The aim is to find the biaxial strain in the (001) plane at which the minimum optical phonon frequency of GeO2 (rutile) reaches 173.02 cm⁻¹, within 0.40 cm⁻¹. This is determined from r2SCAN calculations in the unnamed code. No runs can be made at settings other than 0, +0.8, +1.6 and +2.4 %.

The search begins at 0 %, which gives 167.28 cm⁻¹. Starting from an extreme setting gave a value that is too low. That leaves settings on one side only, and the next run, with +1.6 %, gives 172.82 cm⁻¹. With this result the target of 173.02 cm⁻¹ is met within the tolerance, after two runs in total.